**Locating the biaxial strain in the (001) plane at which MnFe2 (Fmmm) attains a given Fermi velocity**

A series of r2SCAN calculations in VASP was undertaken to establish the biaxial strain in the (001) plane at which the Fermi velocity of MnFe2 (Fmmm) lies within 0.01 ×10⁵ m/s of 3.58 ×10⁵ m/s. Prior to these calculations, the crystal structures had been relaxed with PBEsol. The available settings are limited to -0.8, 0, +0.8 and +1.6 %, and calculations at intermediate values are not possible.

The initial run was made at 0 % and produced 3.61 ×10⁵ m/s. As the value is too high and the direction of the dependence is not yet known, a second run followed at +1.6 %, with the result 3.48 ×10⁵ m/s. The target lies between the results at 0 % and +1.6 %, so the next run was made at +0.8 %, which lies between them. It gave 3.58 ×10⁵ m/s. The tolerance is met, and the search is accordingly closed.